**Finding a target refractive index among crystals of three elements**

I am searching 15 crystals of three elements for a refractive index of 1.78, within 0.05, calculating one candidate at a time with PBEsol in Quantum ESPRESSO 7.5. I used structures relaxed beforehand with PBE. Earlier calculations give the following band gaps for the candidates:

| candidate | structure | band gap (eV) |
|---|---|---|
| BaTiO3 | Amm2 | 2.34 |
| Rb2GeF6 | Fm-3m | 5.90 |
| H4NF | P6_3mc | 6.08 |
| CsCaCl3 | cubic perovskite | 5.15 |
| KTlCl2 | P4/mmm | 2.75 |
| ZnBeO2 | P3m1 | 2.08 |
| PbTiO3 | Amm2 | 2.15 |
| HfSiO4 | F-43m | 4.85 |
| Rb2PtCl6 | Fm-3m | 1.84 |
| BaTiO3 | R3m | 2.57 |
| Mg4HfN4 | P-43m | 2.24 |
| Na2PtH4 | I4/mmm | 2.06 |
| NaLi3F4 | Pm-3m | 7.46 |
| SiGeO4 | F-43m | 4.08 |
| TiSiC2 | P3m1 | 1.07 |

Earlier results for crystals of three elements show that those with a larger band gap mostly have a lower refractive index. I use this to choose the next candidate.

Starting with BaTiO3 (Amm2), I get a refractive index of 2.36. Too high. I moved to SiGeO4, whose band gap is larger (4.08 eV), and got 1.48. The last two results point, along a straight line, to a band gap near 3.49 eV. I ran KTlCl2, whose band gap is 2.75 eV, and got 1.82. Good enough: this crystal meets the target, and it took three runs.